# Change in volume per atom of Rh (hcp) as a function of pressure

Calculations with MEAM in LAMMPS 22 Jul 2025 are used to identify the pressure that brings the change in volume per atom of Rh (hcp) to -0.6 %, within 0.1 %. Only the settings 1.5, 3, 4.5 and 6 GPa are accessible to calculation.

An initial calculation at 3 GPa yields -1.1 %.
The value falls short of the target, but one run gives no indication of the direction to take. A second run at 4.5 GPa gives -1.6 %.
A linear estimate based on the last two results places the target near 1.5 GPa. The run is therefore made at 1.5 GPa, the closest available setting, and yields -0.6 %.
This result meets the target of -0.6 %: at 1.5 GPa, the value is -0.6 %. The search required three runs in total.